Task: determine the biaxial strain in the (010) plane for which the mean nearest-neighbour distance of WMo3Te8 (Pmm2) equals 2.729 Å to within 0.001 Å, using r2SCAN+rVV10 calculations in VASP 6.6.1. Only -2, -1, 0, +1 and +2 % may be used as settings for the runs.

A first calculation at 0 % yields 2.722 Å. At present the value is too low. It is known that stretching a crystal usually moves its atoms apart, so the search moves to +1 %. This gives 2.729 Å. This is within the tolerance of the target, so the search ends here.